This search asks which of 11 chlorine-doped crystals reaches a substitution energy of 1.9 eV, within 0.1 eV. We use PBEsol in VASP and calculate one candidate at a time.

For each candidate, the distance to the site's neighbours is known from previous calculations. These values are collected here.

```
candidate	crystal structure	defect	mean distance to neighbours (Å)
CoSbS	P2_13	Cl-doped, cell of 24 atoms	2.446
TaNbO5	Pmc2_1	Cl-doped, cell of 28 atoms	2.586
RbLiS	P4/nmm	Cl-doped, cell of 24 atoms	2.645
PtIrO4	Cmmm	Cl-doped, cell of 24 atoms	2.161
PdS	NiAs type	Cl-doped, +2% biaxial strain in the (0001) plane, cell of 36 atoms	2.672
Mg2Zn2SeS3	P3m1	Cl-doped, +1.6% biaxial strain in the (0001) plane, cell of 32 atoms	2.583
LiFeP	P4/nmm	Cl-doped, cell of 24 atoms	2.159
TiSn3Se2S6	Cm	Cl-doped, cell of 24 atoms	2.709
MoCS	Cmc2_1	Cl-doped, cell of 36 atoms	2.169
NiS2	Pa-3	Cl-doped, cell of 24 atoms	2.447
KNaI2	R-3m	Cl-doped, cell of 28 atoms	3.123
```

A useful guide here comes from earlier results for chlorine-doped crystals. In these, a larger distance to the site's neighbours is mostly found together with a lower substitution energy, and we chose candidates accordingly.

We start with Cl-doped PdS. Its substitution energy is 0.2 eV.

Since we are below the target, we look for a smaller distance to the site's neighbours. For Cl-doped CoSbS it is 2.446 Å, and the result is 1.0 eV.

A linear estimate from the last two results points to a distance to the site's neighbours of roughly 2.192 Å. Among the crystals not yet calculated, Cl-doped MoCS is nearest at 2.169 Å, and we obtain 2.3 eV.

At this point the search comes to an end. The rule and the results so far call for a distance to the site's neighbours between 2.169 Å and 2.446 Å, but every candidate still untried lies outside that range. The closest value obtained was 2.3 eV, for Cl-doped MoCS.